Among 11 crystals that contain oxygen, we look for one with a minimum direct gap of 1.7 eV, to within 0.1 eV. Calculations use LDA (VWN) in FLEUR, one candidate per run. The geometries were taken from an earlier relaxation with HSE06. The mean atomic mass of each candidate is already known and listed below:

| candidate | mean atomic mass (u) |
|---|---|
| Rb2K2Br2O (I4/mmm) | 61 |
| Sr2VAlO6 (Fm-3m) | 35 |
| SnO2 (rutile) | 50 |
| KNbO3 (P4mm) | 36 |
| GaCuO2 (R-3m) | 41 |
| V2Zn2O7 (C2/m) | 31 |
| Bi2SO2 (Pnnm) | 96 |
| Ca2HfTiO6 (P4/mmm) | 40 |
| Ba2HfTiO6 (P4/mmm) | 60 |
| CuScO2 (R-3m) | 35 |
| MgO (rock salt) | 20 |

Earlier results for crystals that contain oxygen show that those with a higher mean atomic mass mostly have a smaller minimum direct gap. We use this to guide the choice.

The calculation for SnO2, our first candidate, gives a minimum direct gap of 1.0 eV. Because the result is too low, KNbO3 is calculated next. Its mean atomic mass of 36 u is lower, and it yields 2.5 eV. A linear estimate based on the last two results gives a mean atomic mass of about 43 u. The closest remaining candidate, GaCuO2 with 41 u, gives 1.6 eV. The result is close enough to 1.7 eV, so we have found the crystal we were after.